Here 11 crystals that contain nitrogen are screened for an effective hole mass of 1.036 mₑ, within 0.030 mₑ. The effective hole mass of each candidate is computed separately with LAK in VASP 6.6.1. The crystal structures had been relaxed with PBE before these calculations.

For each candidate, the minimum direct gap is available from earlier calculations. The table that follows gives these values.

| candidate | structure | minimum direct gap (eV) |
|---|---|---|
| Sc4InN5 | R3m | 2.44 |
| Si3N4 | P6_3/m | 5.55 |
| YScInN3 | P-3m1 | 1.57 |
| Al2BAsN4 | Pm | 2.81 |
| AlInB2N4 | R3m | 1.21 |
| Si3N4 | P31c | 5.77 |
| HfGeSn2N4 | Cm | 2.04 |
| GeSnN2 | P2_1/c | 1.96 |
| Sc2Al3InN6 | C2/m | 2.88 |
| YScAl2N4 | Pmm2 | 1.61 |
| YInN2 | I4_1/amd | 1.98 |

Earlier results for crystals that contain nitrogen point to a relation between minimum direct gap and effective hole mass. A larger minimum direct gap mostly comes with a larger effective hole mass. The search is guided by this relation.

1. The search starts with Sc2Al3InN6, which gives 0.494 mₑ.
2. Being below the target, this calls for a candidate with a larger minimum direct gap. Si3N4 (P6_3/m), at 5.55 eV, gives 1.056 mₑ.

The result meets the target of 1.036 mₑ within the tolerance. This crystal is the one sought, and the search ends after two runs.